We searched 10 crystals that contain platinum for a density of 7.7 g/cm³ within 0.4 g/cm³, running PET-OMat-S in UPET 0.3.1 on one candidate at a time. Below is the mean atomic mass of each candidate, which was known before the search.

| candidate | structure | mean atomic mass (u) |
|---|---|---|
| CrPt5 | Cmmm | 171 |
| PtSiC | half-Heusler | 78 |
| Al3CoPtRh | Immm | 73 |
| Al6Co2NiPtRh2 | Imm2 | 62 |
| Cu3Pt | R-3m | 96 |
| FePt | WC type | 125 |
| CuPtW2 | Pmm2 | 157 |
| LuPtSb | half-Heusler | 164 |
| NiPtSi3 | P3m1 | 68 |
| Mn3Pt2Re3 | P-6m2 | 139 |

In earlier results for crystals that contain platinum, the density was mostly higher when the mean atomic mass was higher. The candidates were chosen with this in mind. For the first candidate, CrPt5, the density came out as 18.9 g/cm³. Too high: the next choice was Al6Co2NiPtRh2, whose mean atomic mass was lower at 62 u. The result was 7.9 g/cm³. It met the target of 7.7 g/cm³, so no further crystals were examined.